The question is at which biaxial strain in the (100) plane the minimum optical phonon frequency of LiC (Immm) reaches 285.29 cm⁻¹, within 0.40 cm⁻¹. We answer it with PBE calculations in VASP. Keep in mind that the calculations are available at -2.25, -1.5, -0.75 and 0 % and at no other settings.

A first calculation at 0 % returns 287.12 cm⁻¹. Starting from an extreme setting, the first result was too high. Settings on that side are exhausted by definition, so we move inward to -1.5 %. The result there is 282.48 cm⁻¹.

The last two runs suggest, by a straight line, a setting of about -0.59 %. At -0.75 %, the closest available, the result is 285.52 cm⁻¹. That meets the target within the tolerance, which ends the search after three runs.

The runs described above are listed here in the order in which they were carried out.

| strain (%) | min. optical phonon at Γ (cm⁻¹) |
|---|---|
| 0 | 287.12 |
| -1.5 | 282.48 |
| -0.75 | 285.52 |